We search for the share of Si replaced by As at which the lattice parameter a of PdRuSi4 (R-3m) equals 4.002 Å within 0.003 Å, using PBEsol in Quantum ESPRESSO. Runs can only be done at 0, 3.57, 6.25 and 25 %. Nothing in between is available.

Starting at 3.57 %, the calculation returns 4.017 Å. The value is above the target. To find the direction, a second run is made at 25 %, giving 4.070 Å. The value moved away from the target. Turning to the other side, at 0 %, gives 4.004 Å. The target of 4.002 Å is met within the tolerance, and the search finishes after three runs.